One at a time, 9 crystals of space group P6_3mc are calculated with r2SCAN+rVV10 in VASP until one has a band gap of 0.461 eV, within 0.060 eV. Before these calculations, all structures had been relaxed with r2SCAN+D3(BJ).

The mean atomic mass of each candidate is already known:

| candidate | mean atomic mass (u) |
|---|---|
| BiTeBr | 139 |
| GaInTeSe | 98 |
| GaTlTeSe | 120 |
| BiTeI | 154 |
| PbI2 | 154 |
| TiSe2 | 69 |
| WAsBr | 113 |
| BiTeF | 119 |
| BiTeCl | 124 |

In earlier results for crystals of space group P6_3mc, mean atomic mass and band gap mostly rise together, a higher mean atomic mass coming with a larger band gap. The next candidate is chosen accordingly.

The search starts with BiTeF: 1.269 eV.

This is above the target. A candidate with a lower mean atomic mass should help, and GaInTeSe has one, at 98 u. Its result is 0.338 eV.

Too low. Moving to a higher mean atomic mass, the next candidate is WAsBr (113 u), which yields 0.779 eV.

For a target of 0.461 eV, the search rule and the results so far narrow the mean atomic mass to between 98 u and 113 u. No untried candidate lies in this interval, so the search stops here. The closest result remains 0.338 eV, for GaInTeSe.